Which biaxial strain in the (001) plane puts the strain normal to the plane of Y3Au3Sb4 (I-43d) where I want it

Question for this entry: at which biaxial strain in the (001) plane does the strain normal to the plane of Y3Au3Sb4 (I-43d) come to -1.941 % (within 0.200 %)? I answer it with PBEsol runs in VASP. I can only run the calculations at -2.4, -1.2, +1.2 and +2.4 %.

Starting at -2.4 %, I get 2.168 %. Result is too high. From physics, a crystal that is stretched in a plane usually gets thinner across it. Next I ran -1.2 %, and it gave 1.036 %.

A straight line through the last two runs reaches the target at about +2.0 %. The nearest setting available is +2.4 %, which gives -1.880 %. +2.4 % gives -1.880 % and meets the target of -1.941 %. Total: three runs.